Tuning the in-plane stress of WMoN2 (Pmm2) by biaxial strain in the (010) plane

The aim was to find the biaxial strain in the (010) plane at which the in-plane stress of WMoN2 (Pmm2) reached -14.3 GPa, within 1.0 GPa. This was done with PBE calculations in VASP 6.6.1. Runs could be performed only at -2, -1, +1 and +2 %.

The first run, at +2 %, gave 11.8 GPa.

At this stage the result was too high. It is known that more stretching needs more tensile stress, so the search moved to +1 %. There the value was 6.2 GPa.

A straight line through the last two runs reached the target at about -2.7 %. The nearest available setting was -2 %, which gave -14.1 GPa.

The search was therefore finished, having reached -14.3 GPa within the tolerance.